Our target is a Young's modulus of 95.31 GPa, with a tolerance of 6.00 GPa, somewhere among 11 crystals of space group C2/m that contain iridium. We calculate the candidates one by one with SevenNet-l3i5 in SevenNet. We start from the formation energy of the candidates, taken from earlier calculations and collected in the table below.

| candidate | formation energy (eV/atom) |
|---|---|
| AgIrRu2 | 0.370 |
| CuIr | 0.424 |
| AgPt2Ir | 0.172 |
| NiPt2Ir2 | 0.082 |
| CoRhIr2 | 0.008 |
| TiIr3O8 | -1.307 |
| Co4Ir | 0.049 |
| Cu2AgIr | 0.271 |
| IrGe | -0.256 |
| Ni2Ir3 | 0.033 |
| Co5Ir | 0.024 |

In earlier results for crystals of space group C2/m that contain iridium, the Young's modulus has mostly been lower where the formation energy is higher, so the formation energy serves as a guide for picking candidates. The search begins with IrGe, whose Young's modulus is 130.04 GPa. Since the value is too high, we pick CoRhIr2, whose formation energy is higher at 0.008 eV/atom. The calculation gives 291.95 GPa. With CoRhIr2, the value moved away from the target instead of toward it. The formation energy alone does not decide the outcome, and we continue. Since the value is too high, we pick CuIr, whose formation energy is higher at 0.424 eV/atom. The calculation gives 97.81 GPa. This crystal therefore meets the target of 95.31 GPa, and the search is complete after three runs.